Calculations with PET-MAD-S 1.6+D3(BJ), performed in UPET 0.3.1, are used to determine the biaxial strain in the (111) plane at which CdTe (zinc blende) attains a mean nearest-neighbour distance of 2.8301 Å, within 0.0007 Å. No settings other than 0, +1, +2 and +3 % are accessible to calculation.

Starting at 0 %, the calculation gives 2.8190 Å. At this stage the result was too low. It is known that stretching a crystal usually moves its atoms apart. Accordingly, the search moved to +2 %, where the calculated value was 2.8297 Å. As this is within the tolerance of the target value, no further runs were made. The search required two runs.